To establish the biaxial strain in the (11-20) plane that gives TaW2Mo3N6 (P3m1) a density of 10.768 g/cm³ (tolerance 0.007 g/cm³), a series of PBEsol calculations was performed with VASP 6.6.1. Runs are available at -0.75, 0, +0.75 and +1.5 % and at no other settings.

The search started at +1.5 %, where the value obtained was 10.715 g/cm³. The current result was too low, and given that stretching a crystal usually lowers its density, the appropriate next setting was 0 %. This run returned 10.813 g/cm³. The last two results, joined by a straight line, point to about +0.69 %. A calculation at the nearest available setting, +0.75 %, gave 10.768 g/cm³. The result is within the tolerance, and no further runs were needed. In total the search took three runs.